What biaxial strain in the (001) plane puts the mean nearest-neighbour distance of GaP (zinc blende) at 2.354 Å? Within 0.001 Å is good enough. We try settings one by one with LDA in SIESTA. Runs are possible at -1, -0.5, 0, +0.5 and +1 %. That's the full list.

Start with -1 %. It comes out at 2.337 Å. Right now we are too low. Here is the physics: stretching a crystal usually moves its atoms apart. That points to 0 %. The result is 2.346 Å.

Put a straight line through those two points. The target sits at roughly +0.89 %. We run +1 %, the nearest setting, and get 2.354 Å. This one is within the tolerance. So we are finished. It took three runs.